Using PBE+D3(BJ) in VASP, the number of layers was adjusted from run to run to bring the band gap of GeS2 (P4_2/nmc) to 1.220 eV, within 0.010 eV. The available settings are limited to 1, 2, 3 and 4 layers.

Starting at 1 layer, the value obtained is 1.485 eV. The first run used a setting at one end of the available range, and its value was too high. Only settings on one side therefore remain, and the next is 2 layers, which gives 1.311 eV. That moved towards the target without reaching it. Going further, to 4 layers, yields 1.188 eV. The runs at 2 layers and 4 layers enclose the target, so the next setting is 3 layers, between them. The result is 1.226 eV. As this is close enough to the target of 1.220 eV, no further runs were needed.

Each run mentioned above appears in the table that follows, listed in the order in which it was carried out.

| layers | band gap (eV) |
|---|---|
| 1 | 1.485 |
| 2 | 1.311 |
| 4 | 1.188 |
| 3 | 1.226 |